Among 8 crystals of space group I4_1md, which one has a longitudinal speed of sound close to 6.0 km/s? We accept anything within 0.2 km/s. Each run is an r2SCAN calculation in VASP.

Earlier calculations already give the volume per atom for each candidate. The table shows them.

```
candidate  volume per atom (Å³)
Ga2TeS2                    26.0
Ga2TeSe2                   29.1
TaS                        15.4
NbS                        15.6
VS                         13.2
TaP                        15.8
TaAs                       17.4
TiS                        14.8
```

Earlier results give us a hint for crystals of space group I4_1md. Those with a larger volume per atom mostly have a lower longitudinal speed of sound. We let this guide the choice.

1. We start with TiS. The result is 8.1 km/s.
2. Too high. We move to TaAs, whose volume per atom is larger at 17.4 Å³. That gives 5.2 km/s.
3. Use the last two results for a linear estimate. It gives a volume per atom near 16.7 Å³. The best match left is TaP, at 15.8 Å³, which gives 5.9 km/s.

That is close enough to the target. This crystal is the one, and it took three runs to find.